## A search over the strain along [100] under uniaxial stress for a target density of SiO2 (P4_12_12)

The target is a density of 2.262 g/cm³ for SiO2 (P4_12_12), with a tolerance of 0.005 g/cm³. The setting to be varied is the strain along [100] under uniaxial stress. All runs use PBEsol in VASP 6.6.1. The choice of setting is limited. A run can be made at -1.2, 0, +1.2 and +2.4 % only.

The first setting is 0 %. It gives 2.227 g/cm³. So far the result is too low. It is known that stretching a crystal usually lowers its density. The search therefore moves to −1.2 %. The value there is 2.259 g/cm³. The result is close enough to 2.262 g/cm³. The search is complete after two runs.